Goal: find the biaxial strain in the (001) plane at which Cd2Hg3Te3Se2 (Imm2) has a strain normal to the plane of -1.951 % within 0.400 %, using PBEsol calculations in VASP 6.6.1. Runs are possible only at -3, -1.5, +1.5 and +3 %.

First run: +3 %, giving -4.457 %. Next is +1.5 %, chosen because a crystal that is stretched in a plane usually gets thinner across it and the value so far is too low. It gives -2.211 %. This falls within the tolerance, so the search for -1.951 % ends with two runs.